Search over biaxial strain in the (001) plane for a specified volume per atom of NaLiTi2O4 (C2/m)

This memo sets out a search for the biaxial strain in the (001) plane giving NaLiTi2O4 (C2/m) a volume per atom of 10.010 Å³ within 0.030 Å³, using PBEsol calculations in VASP. For this study, calculations are possible at -2, -1, 0, +1 and +2 % and at no other setting.

At 0 % the result is 9.705 Å³.

Because stretching a crystal usually gives it more volume, a value that is too low points towards +2 %. That setting is run next and yields 10.006 Å³. The value falls within tolerance, which concludes the search after two runs.